Let's find which shear strain between [100] and [001] brings the mean nearest-neighbour distance of In4Bi3Sb (Pmma) to 3.096 Å, within 0.001 Å. The calculations use PBE in VASP. Runs exist for 0, +2.25, +4.5 and +6.75 %. Those are the only settings we can pick from.

Our first setting is 0 %, and it gives 3.114 Å.

So the opening run was at the edge of the range, and it gave too high a value. There is no room to go further out, which means every remaining candidate is on one side. We take +4.5 % next and get 3.096 Å.

Since this is within the tolerance of the target value, there is no need for another run.